This search concerns AlGaIn2Sb4 (Cm): which share of Sb replaced by As brings its density to 5.23 g/cm³, within 0.01 g/cm³? Each run is a calculation with PBEsol in SIESTA 5.4.2. Runs may be made at 0, 25, 50, 75 and 100 %. No other settings are possible.

A first run is made at 75 %. It gives 5.12 g/cm³. Too low. With one run only, the direction is unclear, and a second run at 25 % is made. It yields 5.24 g/cm³.

This is within the tolerance, and the search ends here. For exactly 5.23 g/cm³, interpolation between the runs gives a setting of about 29.2 %.